At which pressure does the lattice parameter a of H2C6S2I2O (P-1) come to 6.72 Å? The tolerance is 0.02 Å. To answer this, I ran rVV10 calculations in VASP 6.6.1. The set of possible settings is 0, 1.5, 3 and 4.5 GPa, and no others can be run.

A first run is made at 0 GPa. It gives 6.87 Å. So far the result is too high. Since pressure usually shortens the lattice parameters, the next setting should be 1.5 GPa. The run with 1.5 GPa gives 6.71 Å. The result matches 6.72 Å within the tolerance. So the search stops after two runs.